# Finding the share of Te replaced by Se for a target lattice parameter c in ZnBeTe2 (R3m)

This search concerns ZnBeTe2 (R3m) and its lattice parameter c. The target is 19.7942 Å, with a tolerance of 0.0800 Å. The setting to vary is the share of Te replaced by Se, and the runs use MACE-MPA-0 in MACE. The available settings are limited to 0, 33.3, 50, 83.3 and 100 %.

The search starts at 0 %. The result is 20.5523 Å. With the starting setting at the edge of what is available and its result above the target, the search can only proceed in one direction. It moves to 33.3 %, where the calculation returns 19.9995 Å.

The last two runs define a straight line. That line meets the target at about 46 %. The next run is at the nearest available setting, 50 %, and gives 19.7787 Å. That meets the target of 19.7942 Å. No further runs are needed.